For Si (diamond), the volume per atom is to reach 20.32 Å³, within 0.05 Å³. The biaxial strain in the plane normal to [001] needed for this is found with PBE calculations in the unnamed code. The calculations cover only the settings -3, -2.5, -2, -1.5, -1, -0.5, 0, +0.5, +1, +2, +2.5 and +3 %.

At 0 %, the first run gives 20.46 Å³. So far the value is too high. It is known that stretching a crystal usually gives it more volume. The search therefore moves to −2 %, which gives 19.94 Å³. A straight line through the last two points crosses the target at about −0.54 %. The run at −0.5 %, the nearest setting, gives 20.33 Å³. The result is close enough to the target. The search took three runs.